The question here is which of 10 crystals of space group P3m1 has a Debye temperature of 719.2 K, within 20.0 K. The Debye temperature is calculated one candidate at a time with PET-OMAD-S+D3(BJ) in UPET.

For each candidate, the volume per atom has been calculated before, and the values are given in the table below.

| candidate | volume per atom (Å³) |
|---|---|
| Ga2InSb3 | 29.427 |
| AlIn2AsP2 | 23.838 |
| ZnCdSe2 | 24.371 |
| Sc2Al3GaN6 | 9.226 |
| ScInN2 | 14.463 |
| Mg2ZnCdTe4 | 30.946 |
| Zn3Te2S | 24.122 |
| Y2Al3GaN6 | 10.202 |
| ScGa5N6 | 11.623 |
| AlGaIn4As6 | 25.584 |

For crystals of space group P3m1, previous calculations suggest that a larger volume per atom usually goes together with a smaller value of the Debye temperature. The search made use of this trend.

The search starts with ZnCdSe2, which gives 209.0 K. The result lies below the target, so Sc2Al3GaN6 is tried next, as its volume per atom is smaller (9.226 Å³). It gives 917.5 K. A linear estimate points to a volume per atom of about 13.465 Å³. Among the remaining crystals, ScInN2 is closest (14.463 Å³). For it, 391.7 K is found. A straight line through the two latest results points to a volume per atom near 11.201 Å³. The remaining candidate closest to this is ScGa5N6 (11.623 Å³). The calculation yields 540.5 K. This is too low, so the next candidate has a smaller volume per atom: Y2Al3GaN6, with 10.202 Å³. It gives 719.5 K. With this value inside the tolerance, this crystal is the one that was looked for.